Tuning the biaxial strain in the (010) plane to reach a chosen mean nearest-neighbour distance for YSc3AlN5 (Cm)

Using SCAN in VASP, we searched for the biaxial strain in the (010) plane at which the mean nearest-neighbour distance of YSc3AlN5 (Cm) equalled 2.1340 Å within 0.0004 Å. Runs could be carried out only at -1, -0.5, 0, +0.5 and +1 %, so the search was restricted to these settings.

The search started with a run at 0 %, which gave 2.1406 Å. The result so far was too high. Since stretching a crystal usually moves its atoms apart, the next run used -1 %, which gave 2.1341 Å. This fell within the tolerance, so the search was complete after two runs.